# Finding the pressure at which PdPtTe2Se2 (Pm) reaches a target volume per atom

Calculations with PBE in CP2K 2026.2 are used to find the pressure at which the volume per atom of PdPtTe2Se2 (Pm) equals 23.06 Å³ to within 0.03 Å³. Within this work, runs are possible at 0, 0.5, 1 and 1.5 GPa and at no other settings.

With 0 GPa as the first setting, the result is 23.53 Å³. It is known that pressure lowers the volume per atom. With the present value too high, the next run therefore uses 1 GPa, which yields 23.04 Å³. This is within the tolerance, so the search ends here. An interpolation between the runs puts exactly 23.06 Å³ at about 0.959 GPa.